Here we look for a crystal with a shear modulus of 43.51 GPa, within 3.00 GPa, among 10 crystals of space group P-62m. One candidate at a time is calculated with SevenNet-l3i5 using SevenNet.

Since the mean nearest-neighbour distance of each candidate was calculated earlier, we can list it right away:

\begin{tabular}{lr}
\hline
candidate & mean nearest-neighbour distance (Å) \\
\hline
Mg4AsCl5 & 2.53 \\
Ti3Co3Si2Ge & 2.41 \\
PdIrGe & 2.53 \\
W6P5N & 2.35 \\
CoPdGe & 2.43 \\
ZrHfMn2Si2 & 2.53 \\
Zr3Al3Ag2Pd & 2.70 \\
Ta4Ru2C3N3 & 2.11 \\
Na2OsSe4 & 2.64 \\
Ta6Si2B & 2.57 \\
\hline
\end{tabular}

Here a trend helps: among crystals of space group P-62m, a larger mean nearest-neighbour distance mostly goes with a lower shear modulus, according to earlier results. This guides which candidate to try next. As a first try, PdIrGe gives 32.73 GPa. That falls short, so the next candidate is CoPdGe, with a smaller mean nearest-neighbour distance of 2.43 Å. Its result is 36.81 GPa. This is too low, so a crystal with a smaller mean nearest-neighbour distance is taken next: Ti3Co3Si2Ge, with 2.41 Å. It gives 67.08 GPa. So far the search has not found a match. From the results and the rule that guided the search, the crystal we want should have a mean nearest-neighbour distance between 2.41 Å and 2.43 Å, yet none of the remaining candidates falls in that range. The closest result came from CoPdGe, with 36.81 GPa.